Among 9 crystals that contain indium, which one has a mean nearest-neighbour distance of 2.303 Å, within 0.040 Å? To answer this, we calculate the mean nearest-neighbour distance with PBE in VASP, one candidate after another.

Each candidate is listed with its mean atomic mass, which is known beforehand.

```
candidate            mean atomic mass (u)
Sc2InB3N6 (Amm2)                    26.77
Ga4In4As5N3 (P3m1)                  72.18
Al4In4Sb5As3 (P3m1)                 87.55
LiInSnSb2 (P-4m2)                   96.80
InAg3O2 (R-3m)                      78.40
Al2GaInS6 (Cm)                      43.09
Al2Ga3InN6 (P-4m2)                  38.50
Al2GaInCd2O8 (Pm)                   42.24
InSb (Pmmn)                        118.29
```

The choice is guided by a trend. For crystals that contain indium, those with a higher mean atomic mass mostly show a larger mean nearest-neighbour distance. We begin with LiInSnSb2. The result is 2.997 Å. Too high. We move to a lower mean atomic mass and select Al2GaInS6, with 43.09 u. There the value is 2.330 Å. The result matches the target of 2.303 Å. This crystal is the one sought.